We seek, among 15 crystals that contain indium, a crystal whose density equals 5.68 g/cm³ to within 0.20 g/cm³. Each candidate is computed in turn with r2SCAN+rVV10 in VASP. Known values of mean atomic mass for all candidates are given in the following table.

| candidate | structure | mean atomic mass (u) |
|---|---|---|
| Ga2InSbN2 | Imm2 | 67.34 |
| InAu | P4/mmm | 155.89 |
| GaIn7WSe7 | P3m1 | 100.63 |
| InSe | P-6m2 | 96.90 |
| In4AsN3 | P-43m | 72.03 |
| InSb2 | P6/mmm | 119.45 |
| Ga3InAsP3 | P3m1 | 61.48 |
| LiInO2 | R-3m | 38.44 |
| In2Si2O7 | C2/m | 36.16 |
| InB2P3 | Fmm2 | 38.23 |
| InAs | zinc blende | 94.87 |
| InAg | WC type | 111.34 |
| YSc2InN4 | I4/mmm | 43.71 |
| InFeAsN | P3m1 | 64.90 |
| InGeSbTe4 | Cm | 117.09 |

The choice of candidates relies on a trend from earlier results for crystals that contain indium: a higher mean atomic mass mostly goes with a higher density.

Starting with InSb2 yields 7.21 g/cm³.

Next is InAs, whose mean atomic mass of 94.87 u is lower. Its result is 5.59 g/cm³.

With this, the crystal sought is found after two runs.